For MgZrO3 (Cm), the question is which biaxial strain in the (001) plane gives a mean nearest-neighbour distance of 2.038 Å, with a tolerance of 0.001 Å. The runs use CHGNet 0.3.0 in the chgnet package. Calculations are available only at -3.6, -2.4, -1.2 and 0 %.

The search begins at 0 %, which gives 2.046 Å. The value found up to this point is too high. Stretching a crystal usually moves its atoms apart, so the search moves to -1.2 %, where the result is 2.042 Å. A straight line through the last two runs reaches the target at about -2.4 %. The nearest available setting is -2.4 %, which gives 2.038 Å. This meets the target of 2.038 Å within the tolerance, which ends the search.